The question is: what biaxial strain in the (0001) plane brings the mean nearest-neighbour distance of Ca2AsCl (P3m1) to 2.8318 Å, to within 0.0010 Å? The calculations use PET-MAD-S 1.6 in UPET. The available settings are -1.5, 0, +1.5 and +3 %. Values between them cannot be run.

We start at -1.5 %. The result is 2.8223 Å. The next run uses +1.5 % and gives 2.8405 Å. This choice follows from two facts: the value so far is too low, and stretching a crystal usually moves its atoms apart. The linear estimate from the last two runs is about +0.1 %. At 0 %, the nearest available setting, the result is 2.8317 Å. The value is close enough to the target of 2.8318 Å, so no further run is needed.